Finding a crystal with a chosen Debye temperature among crystals with the half-Heusler structure

Using VASP with HSE06, I determine which of 9 crystals with the half-Heusler structure has a Debye temperature of 442.06 K, to within 5.00 K, by calculating one candidate after another. For each candidate the mean nearest-neighbour distance is available from earlier calculations and is listed here.

\begin{tabular}{lr}
\hline
candidate & mean nearest-neighbour distance (Å) \\
\hline
TaIrGe & 2.585 \\
LiMgAs & 2.667 \\
NbRuAs & 2.553 \\
TaIrSn & 2.674 \\
NbRuP & 2.504 \\
TaIrSi & 2.555 \\
NbCoSi & 2.408 \\
TiIrSb & 2.644 \\
ZrIrSb & 2.729 \\
\hline
\end{tabular}

Guide for the search: among crystals with the half-Heusler structure, earlier results show that a larger mean nearest-neighbour distance mostly comes with a lower Debye temperature. For the first candidate, TiIrSb, the result is 337.62 K. The last value is too low. I continue with NbRuP, whose mean nearest-neighbour distance of 2.504 Å is smaller, and get 439.08 K. This is the crystal sought. The search is complete.